The biaxial strain in the (010) plane at which TiTaNb2O8 (Pm) reaches a target volume per atom

Using PBEsol in VASP, we determine the biaxial strain in the (010) plane at which TiTaNb2O8 (Pm) attains a volume per atom of 11.56 Å³, to within 0.02 Å³. We compute this quantity only at -1.6, -0.8, 0, +0.8 and +1.6 %.

Starting at 0 %, we obtain a value of 11.38 Å³.

With the current value too low, we turn to +1.6 %, because stretching a crystal usually gives it more volume. This run yields 11.57 Å³.

This result lies within the tolerance, and the search ends.

By interpolation between the runs, the exact target of 11.56 Å³ corresponds to about +1.516 %.